**The minimum direct gap of crystals that contain magnesium and the search for a match**

There are 9 crystals that contain magnesium to choose from. We want one with a minimum direct gap of 1.79 eV, give or take 0.10 eV. Each candidate is calculated in turn with PBE+D3(BJ) in CP2K. One property is known from the start: the mean atomic mass. The table lists it for every candidate.

| candidate | mean atomic mass (u) |
|---|---|
| MgAg2GeS4 (I-4) | 55.1 |
| Mg5TeSe2S2 (I-4m2) | 47.1 |
| Mg2CdCl6 (C2/m) | 41.5 |
| MgSn2O3 (P2_1/m) | 51.6 |
| NaMgF3 (cubic perovskite) | 20.9 |
| Mg3TeSe2 (P-3m1) | 59.7 |
| MgZnSn2O6 (R3) | 42.3 |
| MgZn5Te3Se3 (P3m1) | 80.9 |
| MgPb5Te3Se3 (P3m1) | 140.0 |

Earlier results give a useful hint, at least for crystals that contain magnesium. The mean atomic masses and minimum direct gaps mostly move in opposite directions. So a candidate with a higher mean atomic mass likely has a smaller minimum direct gap.

1. For MgAg2GeS4, the first candidate, the minimum direct gap is 1.16 eV.
2. That is too low. So the next crystal should have a lower mean atomic mass. We pick MgZnSn2O6, with 42.3 u. It gives 1.81 eV.

The result is within the tolerance of the target value. This crystal is the answer.